This section determines the strain along [001] under uniaxial stress at which the density of AlF3 (ReO3 type) reaches 2.979 g/cm³, within 0.005 g/cm³. The answer is obtained from SCAN calculations in GPAW. The available runs are restricted to the settings -1.5, 0, +1.5 and +3 %.

Starting at 0 %, the calculation returns 3.012 g/cm³. The last value was too high. Because stretching a crystal usually lowers its density, the search continued at +3 %, where the value is 2.943 g/cm³. A straight line through the last two runs reaches the target at about +1.4 %. The nearest available setting is +1.5 %, which gives 2.977 g/cm³. The value is within the tolerance of the target, so the search stops here, after three runs in total.